## The thickness of a film with (100) faces required for a chosen density of states near the Fermi level in TaVN2 (Imm2)

The density of states near the Fermi level of TaVN2 (Imm2) depends on the thickness of a film with (100) faces. We seek the setting that gives 1.01 states/eV per atom, within 0.02 states/eV per atom, using calculations with PBEsol in Quantum ESPRESSO. The search is restricted to the settings at which runs can be performed, namely 4.3, 5.7, 7.1 and 8.5 Å.

At 5.7 Å, the initial run gives 0.78 states/eV per atom. The result lies below the target. To learn in which direction to move, we make a second run at 7.1 Å and obtain 0.68 states/eV per atom. The last step went in the wrong direction, so the next run is made on the other side, at 4.3 Å. It gives 1.00 states/eV per atom. This lies within the tolerance of the target, and the search ends here after three runs.